For Ni2Cu3AgSn2 (Amm2), the pressure is sought at which its lattice parameter b comes to 5.633 Å, within 0.010 Å, by means of PBE calculations performed with VASP. Calculations are available only at 0, 4, 8, 12 and 16 GPa, so the answer can be given only in terms of these settings.

At 0 GPa, the initial run produces 5.699 Å. The value obtained so far is too high, and since pressure usually shortens the lattice parameters, the next run was placed at 8 GPa, which gave 5.580 Å. The last two runs, joined by a straight line, suggest that the target lies at about 4.4 GPa. The next run therefore uses 4 GPa, the nearest setting available, and gives 5.634 Å. Since this agrees with the target of 5.633 Å within the tolerance, no further runs are needed.

The complete sequence of runs set out above is given in the table below, from the first calculation to the last.

```json
[
  {"pressure (GPa)": 0, "b (Å)": 5.699},
  {"pressure (GPa)": 8, "b (Å)": 5.580},
  {"pressure (GPa)": 4, "b (Å)": 5.634}
]
```